This section concerns the pressure needed for the volume per atom of GaBAs2 (R3m) to reach 16.59 Å³, within a tolerance of 0.10 Å³. I ran PBE calculations in Quantum ESPRESSO 7.5 at successive settings. Calculations can be carried out only at the following settings: 0, 3, 6 and 12 GPa.

My first run used 0 GPa and gave a value of 18.67 Å³. It is known that pressure lowers the volume per atom. As my value so far was too high, I moved to 6 GPa, where the calculation gave 17.51 Å³. The last two runs, joined by a straight line, point to about 10.8 GPa. At 12 GPa, the closest available setting, I obtained 16.66 Å³. With this value inside the tolerance, I stopped the search after three runs in total.